# The thickness of a film with (10-10) faces required for a chosen electron affinity in CdS (wurtzite)

We wish to determine the thickness of a film with (10-10) faces for which CdS (wurtzite) has an electron affinity of 4.95 eV, allowing a tolerance of 0.04 eV. Each trial is a calculation with LDA, carried out in VASP. All structures entered the calculations in the form obtained from an earlier relaxation with r2SCAN. The search is restricted to the settings at which runs can be performed, namely 3.6, 7.1, 10.7 and 14.3 Å.

Starting at 3.6 Å, we obtain 4.16 eV.

The first run was placed at one end of the range of settings, and its result came out too low. Only settings on one side are left to try, so the search moves to 10.7 Å, which gives 4.85 eV.

Since the last step moved toward the target without reaching it, we continue to 14.3 Å, where the result is 4.95 eV.

This agrees with the target within the tolerance, and the search concludes.